Searching among crystals of space group Pm for a chosen band gap

The task is to find, among 14 crystals of space group Pm, one whose band gap equals 0.98 eV to within 0.10 eV. Candidates are calculated one after another with G0W0@PBEsol, using VASP. Relaxation of the crystal structures preceded these calculations and was carried out with r2SCAN.

For each candidate, the mean atomic mass is available in advance, as shown here.

```
candidate    mean atomic mass (u)
In4AsP3                      78.4
AlGa2In3P6                   58.1
AlGaIn2P4                    56.3
NaAuH2S2                     47.7
NaAgH2S2                     32.8
GaIn3P4                      67.3
Al3GaP4                      34.3
AlGa2SbAs2                   73.0
Al3InO6                      29.2
AlGa2As2P                    57.9
Al4AsP3                      34.5
Al3GaSb2As2                  68.0
Sc3InO6                      34.6
MgZn2CdO4                    41.4
```

Previous results for crystals of space group Pm reveal that the mean atomic mass and the band gap tend to move in opposite directions, those with a higher mean atomic mass mostly having a smaller band gap. This helps to narrow the search.

Beginning with AlGa2As2P, the band gap is found to be 1.81 eV.

The result exceeds the target, and the search turns to a higher mean atomic mass. The choice is AlGa2SbAs2, at 73.0 u, which yields 0.88 eV.

This crystal is therefore the one sought, and the search ends here.